**The biaxial strain in the (0001) plane needed for a set volume per atom of MoN (WC type)**

Runs with PET-MAD-S 1.6 in UPET are to find the biaxial strain in the (0001) plane at which the volume per atom of MoN (WC type) is 10.221 Å³, within 0.020 Å³. The settings are limited to 0, +0.8, +1.6 and +2.4 %.

First run at 0 %: 10.098 Å³.

So far the value is too low. It is known that stretching a crystal usually gives it more volume, so the next run uses +0.8 % and gives 10.208 Å³.

This lies within tolerance. No further runs are needed.